## Tuning the mean nearest-neighbour distance of ZrO2 (P2_1/c) by pressure

The question here is which pressure gives ZrO2 (P2_1/c) a mean nearest-neighbour distance of 2.053 Å, within 0.002 Å. We calculate the mean nearest-neighbour distance with PBE, using GPAW. Our runs are limited to the settings 0, 3, 6 and 12 GPa.

The search starts at 0 GPa, where the result is 2.090 Å.

The current value is too high, and pressure usually brings the atoms closer together. The next setting is therefore 6 GPa. It returns 2.078 Å.

Since the last step brings us closer without reaching the target, we go on to 12 GPa, which gives 2.052 Å.

This lies within the tolerance of the target, so the search ends after three runs.

By interpolation between the runs, the value of exactly 2.053 Å corresponds to about 11.77 GPa.